**Selecting one of the films with (311) faces by its surface energy**

We search 11 films with (311) faces for a surface energy of 0.45 J/m² within 0.08 J/m². The surface energy of each candidate is calculated separately with EAM in LAMMPS.

Previous calculations give the mean nearest-neighbour distance of all candidates. They are shown in the following table.

```
candidate   crystal structure    film  mean nearest-neighbour distance (Å)
Al(311)                   fcc   6.1 Å                               2.8368
Nb(311)                   bcc   5.5 Å                               2.4765
Ag(311)                   fcc   9.8 Å                               2.8448
Ni(311)                   fcc  11.5 Å                               2.4527
Cu(311)                   fcc   9.7 Å                               2.5132
FeNi3(311)         Cu3Au type   6.3 Å                               2.4182
W(311)                    bcc  13.9 Å                               2.6852
Mg(311)                   fcc   9.5 Å                               3.1470
Ru(311)                   fcc  11.5 Å                               2.6917
CuAu3(311)         Cu3Au type   6.0 Å                               2.6310
Au(311)                   fcc  11.1 Å                               2.7390
```

Earlier results for films with (311) faces show that those with a larger mean nearest-neighbour distance mostly have a lower surface energy. This guides the choice among the candidates.

The first calculation, for Ru(311), gives 2.95 J/m². The value lies above the target. The next choice is Mg(311), with a larger mean nearest-neighbour distance of 3.1470 Å. It gives 0.45 J/m². This crystal meets the target within the tolerance. The search is complete.